The target is a density of 9.051 g/cm³ for Mo3Si (Pm-3n), within 0.020 g/cm³, and the setting to be found is the biaxial strain in the (110) plane. All runs use PBE in VASP. Runs are possible at -3, -2, -1 and 0 % and at no other setting.

Starting at 0 %, the calculation gives 8.883 g/cm³. With the result too low, the choice of the next setting follows from the fact that stretching a crystal usually lowers its density. Running −1 % gives 8.987 g/cm³. A straight line through the last two runs reaches the target at about −1.6 %. The nearest available setting is −2 %, which gives 9.090 g/cm³. The search ends without a setting inside the tolerance. Settings −2 % and −1 % are neighbours, and their results bracket 9.051 g/cm³ without either falling within range. Of the two, −2 % comes closest with 9.090 g/cm³. Interpolating linearly between them puts the target at about −1.6 %.